The question was at which thickness of a film with (11-20) faces the minimum direct gap of Be2CdHgS4 (P3m1) reaches 1.61 eV, within 0.04 eV. It was answered by calculations with PBEsol in the unnamed plane-wave code. Calculations are restricted to the settings 3.7, 5.6, 7.5 and 9.3 Å, and no others can be run.

A first run was made at 3.7 Å and gave 2.40 eV. Since the first run already used an extreme setting and its value came out too high, the search could only continue in one direction. The next run was made at 5.6 Å, which gave 2.08 eV.

The step brought the value closer, but not close enough, so 9.3 Å was tried next, further in the same direction. It gave 1.59 eV. This lies within the tolerance, and the search was stopped after three runs.